We search 8 films that contain indium for an ionisation energy of 5.882 eV within 0.030 eV. The ionisation energy of each candidate is calculated separately with HSE06@PBE in GPAW. The structures were not relaxed with the method used here but with PBEsol. The band gap of each candidate is known from earlier calculations. The values are listed below.

```
candidate         crystal structure   film  band gap (eV)
KInS2(110)                    I-42d  5.1 Å           3.80
Al2GaInP4(11-20)               P3m1  3.9 Å           2.81
LiInS2(11-20)                   R3m  3.8 Å           4.00
AlIn3P4(11-20)                 P3m1  8.1 Å           2.44
Ga2InAs2P(100)                 Imm2  4.0 Å           2.15
AlGa2In2P5(010)                  Cm  7.9 Å           2.05
GaIn3As2P2(010)                  Cm  8.3 Å           1.78
InAlN2(100)                  Pmn2_1  8.2 Å           2.27
```

Earlier results are available for films that contain indium. They show that the ionisation energy mostly rises with the band gap, so a larger band gap points to a higher ionisation energy. This guides the selection.

1. The first candidate is LiInS2(11-20), with an ionisation energy of 7.076 eV.
2. The value lies above the target. The next choice is AlGa2In2P5(010), with a smaller band gap of 2.05 eV. It gives 5.851 eV.
3. A linear estimate from the last two results places the target near a band gap of 2.10 eV. The closest remaining candidate is Ga2InAs2P(100), at 2.15 eV, which gives 5.624 eV.
4. The value for Ga2InAs2P(100) went the wrong way. This shows that the band gap is not the only factor. Since the value is too low, AlIn3P4(11-20) is taken next for its larger band gap of 2.44 eV. The result is 5.893 eV.

This crystal is the one that was sought. Its value matches the target of 5.882 eV within the tolerance.